For a set of 10 crystals that contain indium, a candidate with a density of states near the Fermi level of 0.28 states/eV per atom, within 0.01 states/eV per atom, was sought. The calculations were performed with SIESTA and PBE, one candidate at a time. For each candidate, the mean nearest-neighbour distance obtained in earlier calculations is summarized in the table below.

| candidate | mean nearest-neighbour distance (Å) |
|---|---|
| InCuAu2Sn (P3m1) | 2.7580 |
| In6AgAu (R-3m) | 2.9847 |
| AlIn (R-3m) | 3.1063 |
| In3Pb2 (C2/m) | 3.4137 |
| LiInO (P4/mmm) | 2.1932 |
| Na3In (I4/mmm) | 3.4818 |
| InCuSO (Pmm2) | 2.1862 |
| Mg5In (R32) | 3.1698 |
| InBP2 (P3m1) | 2.1571 |
| InCu2Au2Sn (I4mm) | 2.7244 |

Earlier results for crystals that contain indium show that those with a larger mean nearest-neighbour distance mostly have a higher density of states near the Fermi level. This trend was used to guide the choice of candidates. Initially, In3Pb2 was calculated, and its density of states near the Fermi level was found to be 0.49 states/eV per atom. The result lay above the target. Accordingly, a candidate with a smaller mean nearest-neighbour distance was selected, namely InCu2Au2Sn (2.7244 Å), which gave 0.31 states/eV per atom. A crystal with a smaller mean nearest-neighbour distance was required, since the result was too high. For LiInO, with 2.1932 Å, the calculation yielded 0.16 states/eV per atom. The search did not yield the wanted crystal. According to the rule followed and the results collected, its mean nearest-neighbour distance should lie between 2.1932 Å and 2.7244 Å. No candidate that remains untried has a mean nearest-neighbour distance in this interval. The closest result was obtained for InCu2Au2Sn, for which 0.31 states/eV per atom was computed.